Screening crystals that contain gallium for a chosen maximum zone-centre phonon frequency without LO shift

We have 12 crystals that contain gallium, and we want the one whose maximum zone-centre phonon frequency without LO shift comes to 688.72 cm⁻¹, give or take 10.00 cm⁻¹. Each candidate gets its own PET-OMAD-S+D3(BJ) calculation in UPET 0.3.1.

Here is the bulk modulus for each candidate, known from earlier calculations:

```
candidate	bulk modulus (GPa)
AlGa2As3 (P3m1)	70.4
Sc2Al3GaN6 (Cm)	228.2
Y2ScGaN4 (R-3m)	188.1
GaAlSb2 (I-42d)	54.8
Sc2Ga3InN6 (P-3m1)	215.5
Ga2InSb3 (P3m1)	49.9
GaP (zinc blende)	84.2
AlGaInAs3 (Imm2)	66.2
GaAlP2 (R3m)	85.8
Ga6SbAsP4 (Cm)	75.2
Sc5GaIn2N8 (Cm)	206.3
AlGa2As2P (I-4m2)	75.8
```

For crystals that contain gallium, earlier results suggest that a higher bulk modulus mostly goes with a higher maximum zone-centre phonon frequency without LO shift. That tells us which candidate to try.

1. Our first choice is GaAlP2, and we get 447.47 cm⁻¹.
2. This is below the target. The next crystal is Y2ScGaN4, whose bulk modulus of 188.1 GPa is higher. It gives 628.19 cm⁻¹.
3. If we draw a straight line through the last two points, the target sits near a bulk modulus of 222.4 GPa. The nearest remaining candidate is Sc2Al3GaN6, at 228.2 GPa, which gives 756.20 cm⁻¹.
4. A straight line through the last two results puts the target at a bulk modulus of about 207.1 GPa. Of the crystals left, Sc5GaIn2N8 comes closest with 206.3 GPa, and it gives 665.00 cm⁻¹.
5. Linearly, the last two results point to a bulk modulus near 212.0 GPa. The closest candidate still open is Sc2Ga3InN6 at 215.5 GPa, which gives 671.29 cm⁻¹.

After five runs, the picture is this. Based on our results and the rule behind the search, the wanted crystal should have a bulk modulus between 215.5 GPa and 228.2 GPa. When we check the untried candidates, not one of them has a bulk modulus in that interval. So we close the search without finding it. For reference, the closest value we saw was Sc2Ga3InN6's, 671.29 cm⁻¹.